This workflow looks for the strain along [001] under uniaxial stress that brings the transverse strain of AlAs (zinc blende) to -0.17 %, with a tolerance of 0.03 %. The calculations use PET-MAD-S 1.6 in UPET. The set of settings for which runs can be carried out is fixed to -1, -0.5, +0.5 and +1 %.

At +1 %, the first calculation gives -0.32 %.

A result that is too low can be corrected with a known relation, namely that a crystal that is stretched in one direction usually shrinks across it. Following it, the search continues at -0.5 %, which gives 0.17 %.

From the last two runs, a linear estimate puts the target at about +0.54 %. The run is made at +0.5 %, the nearest available setting, and gives -0.16 %.

The search is complete after three runs, because this value is within the tolerance.